Adjusting the biaxial strain in the (010) plane to obtain a chosen volume per atom for TiPdSi2 (Pmc2_1)

This part of the report searches for the biaxial strain in the (010) plane that gives TiPdSi2 (Pmc2_1) a volume per atom of 14.515 Å³, within 0.020 Å³, based on calculations with PET-MAD-S 1.6 in UPET. Only the settings -2, -1, 0, +1 and +2 % were available for the runs.

Starting at 0 %, the calculation returns 14.719 Å³.

Physics gives a clear hint here: stretching a crystal usually gives it more volume. With the value too high, the next setting to try was -2 %, and it produced 14.522 Å³.

This is close enough to the target of 14.515 Å³, so the search ended after two runs.